## Which of the crystals of two elements has the wanted density of states near the Fermi level

The task is to find, among 9 crystals of two elements, one whose density of states near the Fermi level equals 0.55 states/eV per atom within 0.02 states/eV per atom. Calculations with PBE+D2 in Quantum ESPRESSO are done one candidate at a time. The structures used here come from an earlier relaxation with PBEsol.

Below, the candidates appear with their known mean atomic mass.

| candidate | structure | mean atomic mass (u) |
|---|---|---|
| Al4Ni | I4/m | 33.32 |
| RuO2 | rutile | 44.36 |
| Ti2Ag | I4/mmm | 67.87 |
| Ni3P | Cu3Au type | 51.76 |
| FeCo | CsCl type | 57.39 |
| CuO | P4_2/mmc | 39.77 |
| Al4Cu | I4/m | 34.29 |
| Al4Co | I4/m | 33.37 |
| FeCo2 | P-3m1 | 57.90 |

Earlier results for crystals of two elements show a pattern. Those with a higher mean atomic mass mostly have a higher density of states near the Fermi level. This guides the choice of candidates.

1. The search starts with Al4Co, which gives 0.47 states/eV per atom.
2. This is too low. The next candidate should have a higher mean atomic mass. We take Al4Cu, with a mean atomic mass of 34.29 u. It gives 0.35 states/eV per atom.
3. The rule of thumb fails for Al4Cu. Its result lies further from the target. So the mean atomic mass is only a partial guide, and the search continues. Since the value is too low, the next candidate should have a higher mean atomic mass. RuO2, with 44.36 u, gives 0.56 states/eV per atom.

This crystal meets the requirement, and the search ends.